# Value of the biaxial strain in the (001) plane for a chosen density in NaCuO (I4/mmm)

Which biaxial strain in the (001) plane gives NaCuO (I4/mmm) a density of 3.689 g/cm³, within 0.008 g/cm³? Runs with PBEsol in VASP 6.6.1 settle the question. Calculations are available only at the following settings: -1, 0, +1 and +2 %.

The first run, at 0 %, gives 3.794 g/cm³. Because stretching a crystal usually lowers its density and the value so far is too high, +1 % is the setting to try next. It gives 3.739 g/cm³.

By a linear estimate, the target lies at about +1.9 %. The next run uses the nearest available setting, +2 %, and gives 3.685 g/cm³. The target of 3.689 g/cm³ is thus met within the tolerance, and the search stops here.